## Screening crystals of space group Im-3m for a specified maximum atomic spin moment

Aim: to find which of 11 crystals of space group Im-3m has a maximum atomic spin moment of 4.38 μB, within 0.20 μB. The maximum atomic spin moment is calculated with PBE+U in VASP, one candidate at a time.

Earlier calculations give the following values of volume per atom for the candidates.

| candidate | volume per atom (Å³) |
|---|---|
| Gd4Ga12Ir | 19.28 |
| Cs4Co3NiF12 | 15.60 |
| Eu4In12Pd | 26.89 |
| Gd6Pt13Ge4 | 19.29 |
| Mn3SbF12 | 16.87 |
| Gd3Ni6Ge2 | 16.01 |
| Gd3Ni6Pb2 | 18.22 |
| K4Fe3NiF12 | 14.38 |
| NaSr4V3O12 | 12.41 |
| Rb4MgCo3F12 | 14.40 |
| V3SbF12 | 16.81 |

Earlier work on crystals of space group Im-3m shows that a larger volume per atom is mostly found together with a larger maximum atomic spin moment, and this is used to direct the search.

The search starts with NaSr4V3O12, which gives 0.00 μB.

The result falls short of the target. The next candidate therefore has a larger volume per atom: Gd6Pt13Ge4 (19.29 Å³), which gives 6.90 μB.

A straight line through the last two results puts the target at a volume per atom of about 16.78 Å³. Of the remaining candidates, V3SbF12 (16.81 Å³) comes nearest, and it gives 1.90 μB.

On a linear estimate the target corresponds to a volume per atom of about 18.04 Å³. Among those left, Gd3Ni6Pb2 lies closest with 18.22 Å³. Its result is 6.95 μB.

The last two results, taken on a straight line, point to a volume per atom of about 17.50 Å³. The next candidate is therefore Mn3SbF12 (16.87 Å³), giving 4.46 μB.

This crystal meets the target of 4.38 μB, which concludes the search after five runs.